Search among crystals that contain lead for a given formation energy

Target: a formation energy of −0.7787 eV/atom, within 0.1000 eV/atom, among 14 crystals that contain lead. Each candidate is calculated in turn with PBEsol in VASP.

Known volume per atom of the candidates, from previous calculations:

| candidate | structure | volume per atom (Å³) |
|---|---|---|
| MgZnPb2Sb4 | I-4 | 34.145 |
| Nb2PbS | Imm2 | 18.947 |
| Ga4Sn3Pb | I-42m | 23.185 |
| TaPbSbO6 | F-43m | 13.667 |
| Si8PbC | R3m | 19.480 |
| Na2CuPbBr6 | Fm-3m | 30.921 |
| CaPb3F8 | Pm-3m | 16.090 |
| SrTi2PbO6 | Imm2 | 12.071 |
| SnPb4Se3S2 | R-3m | 26.887 |
| GePb4C | Cm | 28.613 |
| HgPbS2 | R-3m | 22.874 |
| Mn2GaNi4Pb | R-3m | 12.881 |
| Ca3PbF8 | Pm-3m | 14.264 |
| Pb6TeS5 | P3m1 | 33.164 |

Previous results for crystals that contain lead indicate that a larger volume per atom mostly comes with a higher formation energy. Candidates were chosen with this in mind. First candidate: Ca3PbF8. Result: −3.5488 eV/atom. Since the last value falls short of the target, a candidate with a larger volume per atom is chosen. Na2CuPbBr6 (30.921 Å³) gives −0.9542 eV/atom. Linear estimate: a volume per atom of about 32.048 Å³. Nearest remaining candidate: Pb6TeS5, at 33.164 Å³. Result: −0.3789 eV/atom. Between 30.921 Å³ and 33.164 Å³ is where the volume per atom of the wanted crystal is expected to lie, according to the results obtained and the rule followed. No untried candidate is found there, so the search is ended without a match. Of the crystals computed, Na2CuPbBr6 came closest, at −0.9542 eV/atom. In total, three runs were made.